Which of the crystals that contain cobalt comes closest to the wanted mean nearest-neighbour distance

This page tracks a search through 10 crystals that contain cobalt for a mean nearest-neighbour distance of 2.4834 Å within 0.0090 Å, with each candidate calculated separately in UPET at the PET-OMat-S level. The following table lists the mean atomic mass of all candidates, which is already available.

\begin{tabular}{lrr}
\hline
candidate & structure & mean atomic mass (u) \\
\hline
TiCo6Si5Ge & P-6m2 & 47.3 \\
LaCo2As2 & I4/mmm & 81.3 \\
Co5Ru & C2/m & 66.0 \\
BaCoSnTe4 & I-4 & 117.9 \\
TaCo7 & P4/mmm & 74.2 \\
ZrCoNiSi2 & I-4m2 & 53.0 \\
Ti2CoIrSb2 & P-4m2 & 98.4 \\
Co3InN & Pm-3m & 61.1 \\
CoRh & Cmcm & 80.9 \\
Co2Sb & P4/nmm & 79.9 \\
\hline
\end{tabular}

To pick candidates, we rely on what earlier results for crystals that contain cobalt show: those with a higher mean atomic mass mostly also have a larger mean nearest-neighbour distance.

A first calculation for Co3InN gives a mean nearest-neighbour distance of 2.0853 Å. Below target. The next choice is Ti2CoIrSb2, with a higher mean atomic mass of 98.4 u. Its result is 2.5887 Å. The target lies below this value. The next crystal should have a lower mean atomic mass, and LaCo2As2, at 81.3 u, is chosen. Its result is 2.5197 Å. The linear estimate from the last two results is a mean atomic mass of about 72.3 u, so we take TaCo7, whose mean atomic mass of 74.2 u is nearest among those left. It gives 2.4796 Å. Since the result agrees with the target value, 2.4834 Å, within the tolerance, this is the crystal we wanted.